Search over biaxial strain in the (010) plane for MgZnO2 (Pm), target volume per atom 11.838 Å³ within 0.020 Å³, using rigid-ion Morse in LAMMPS 22 Jul 2025. Settings other than -2, -1, 0, +1 and +2 % cannot be run.

First run at −2 %: 11.679 Å³. The value is too low. Since stretching a crystal usually gives it more volume, the next setting is −1 %, which gives 11.760 Å³. A straight line through the last two results points to about 0.0 %. 0 % is the nearest setting and gives 11.845 Å³. The target of 11.838 Å³ is met within tolerance, so the search stops here.